**The biaxial strain in the (0001) plane at which Ir (hcp) reaches a target volume per atom**

The question is which biaxial strain in the (0001) plane gives Ir (hcp) a volume per atom of 14.17 Å³, within 0.03 Å³. It is answered by calculations with PBE, carried out in GPAW. Calculations are available only at the following settings: -3, -2, -1 and 0 %.

At 0 %, the first run yields 14.51 Å³.

Because stretching a crystal usually gives it more volume, a value that is too high points the search towards -1 %, where the result is 14.35 Å³.

Drawing a straight line through the last two results gives about -2.1 % for the target. The run is made at -2 %, the nearest available setting, and yields 14.18 Å³.

This value is acceptable, being within the tolerance, and the search concludes with three runs in all.